Among 10 sheets that contain oxygen, a crystal with an energy above the bulk of 0.41 J/m², within 0.02 J/m², is sought. The candidates are calculated individually with SevenNet-0+D3(BJ) in SevenNet. For each candidate, the mean nearest-neighbour distance has already been calculated. These values are as follows.

\begin{tabular}{lrr}
\hline
candidate & form & mean nearest-neighbour distance (Å) \\
\hline
CdI2O6 & single layer & 1.90 \\
TeO2 & single layer & 1.95 \\
PtO2 & 4 layers & 2.05 \\
V2O5 & single layer & 1.72 \\
MgSn3O4 & single layer & 2.10 \\
BiClO & single layer & 2.57 \\
HgSO4 & 2 layers & 1.61 \\
AlGaO3 & 3 layers & 1.84 \\
AsPO4 & 2 layers & 1.60 \\
Sb2Te2O & 2 layers & 2.55 \\
\hline
\end{tabular}

Among sheets that contain oxygen, a larger mean nearest-neighbour distance has in earlier results mostly gone together with a lower energy above the bulk. The search makes use of this tendency.

The first candidate is Sb2Te2O, with an energy above the bulk of 0.46 J/m². The last value being too high, BiClO follows, with a larger mean nearest-neighbour distance of 2.57 Å. It returns 0.42 J/m². This crystal therefore meets the requirement, and the search concludes after two runs.